Target volume per atom of Al4CuPt (P4/mmm) and the corresponding pressure

The question is at which pressure the volume per atom of Al4CuPt (P4/mmm) comes to 16.882 Å³, within 0.040 Å³. It was answered by calculations with PBE using GPAW. Results can be obtained at 0, 2, 4 and 6 GPa, and at no other settings.

The first run, at 0 GPa, gave 17.188 Å³. The result up to this point was too high. This, together with the fact that pressure lowers the volume per atom, led to 4 GPa being calculated next, and 16.588 Å³ was obtained. By a linear estimate, the target is reached at about 2.0 GPa. The run at the nearest setting, 2 GPa, yielded 16.872 Å³. This lies within the tolerance, and the search was ended after three runs.